**Screening crystals that contain tin for a target maximum zone-centre phonon frequency without LO shift**

Using UPET with PET-OMat-S, I went through 14 crystals that contain tin one at a time to find one with a maximum zone-centre phonon frequency without LO shift of 205.63 cm⁻¹, within 30.00 cm⁻¹.

The mean atomic mass is already known for each candidate:

| candidate | structure | mean atomic mass (u) |
|---|---|---|
| SiSnPbC | Pmm2 | 91.5 |
| CeAlSn | I4_1md | 95.3 |
| MnAlCoSn | F-43m | 64.9 |
| Al4Sn | R-3m | 45.3 |
| CdSnSbN | P3m1 | 91.7 |
| GeSnTeSe | P4/mmm | 99.5 |
| NiCuAuSn | Pmm2 | 109.5 |
| TlIr2Sn2 | P-3m1 | 165.2 |
| SnSb | rock salt | 120.2 |
| NbSiSnC | Pmm2 | 62.9 |
| Si3Sn5C2 | Cm | 70.2 |
| VGe2Sn | P-4m2 | 78.7 |
| Si3Ge3Sn2 | Pm | 67.4 |
| Ni5PdSn2 | Pmm2 | 79.7 |

The choice leans on earlier results for crystals that contain tin, where a higher mean atomic mass has mostly meant a lower maximum zone-centre phonon frequency without LO shift. First candidate: CdSnSbN. Its maximum zone-centre phonon frequency without LO shift comes out at 532.81 cm⁻¹. That's too high, so next is a crystal with a higher mean atomic mass: SnSb, at 120.2 u. It gives 70.37 cm⁻¹. A linear estimate from the two most recent results suggests a mean atomic mass of approximately 111.9 u. The nearest remaining candidate is NiCuAuSn, with 109.5 u, which yields 205.09 cm⁻¹. This crystal fits the target of 205.63 cm⁻¹. The search ends here.